**Nb3CN2 (C2/m): density as a function of strain along [001] under uniaxial stress**

The aim was to find the strain along [001] under uniaxial stress at which the density of Nb3CN2 (C2/m) reached 7.95 g/cm³, within 0.01 g/cm³. This was determined by calculations with r2SCAN in the unnamed plane-wave code. Only the settings 0, +1.2, +2.4 and +3.6 % were accessible to the calculations.

At 0 %, the initial calculation yielded 8.06 g/cm³.

The current value was too high, and because stretching a crystal usually lowers its density, the search turned to the side this implied. At +2.4 % the result was 7.99 g/cm³.

A straight line through the last two results reached the target at about +3.8 %. The nearest available setting was +3.6 %, which gave 7.95 g/cm³.

This met the target of 7.95 g/cm³ within the tolerance, and no further runs were made.